The question here is which of 11 crystals of space group Pm-3m has a Debye temperature of 228 K, within 10 K. We calculate the Debye temperature for one candidate at a time, using PET-OMat-S in UPET 0.3.1.

For every candidate we already know the mean atomic mass, as listed below.

| candidate | mean atomic mass (u) |
|---|---|
| Ba4Se3S | 102.29 |
| La3AlGe | 103.27 |
| Cd3CoO4 | 57.52 |
| NbCo2Ag | 79.66 |
| Ti8Mn4Be3Os | 51.25 |
| TiCo3C | 47.34 |
| La4Bi3Sb | 163.04 |
| SrEu3O4 | 75.94 |
| Sc3AlC | 34.77 |
| Al3RhN | 39.57 |
| Hf3VN4 | 80.31 |

In crystals of space group Pm-3m, as earlier results show, the Debye temperature mostly decreases as the mean atomic mass becomes higher. This served as our guide in the search.

First we calculate Sc3AlC and obtain 629 K. Since the value is too high, the next choice is La4Bi3Sb, with a higher mean atomic mass of 163.04 u. Its result is 178 K. Too low, so we move to a lower mean atomic mass. The candidate La3AlGe has 103.27 u and gives 226 K. This crystal therefore meets the requirement, which completes the search after three runs.